The target is a minimum direct gap of 1.20 eV ± 0.02 eV for InSe (P-6m2). The biaxial strain in the (0001) plane is varied and each setting is evaluated with HSE06@PBE in GPAW. Geometries were taken from a preceding PBE+D3(BJ) relaxation. Calculations are available only at the following settings: -2.4, -1.6, -0.8 and 0 %.

Starting at 0 %, the calculation returns 0.89 eV.

With the first result, obtained at the end of the range, lying below the target, the remaining candidates all lie on one side. −1.6 % follows and yields 1.21 eV. This agrees with the target within the tolerance. The search ends after two runs.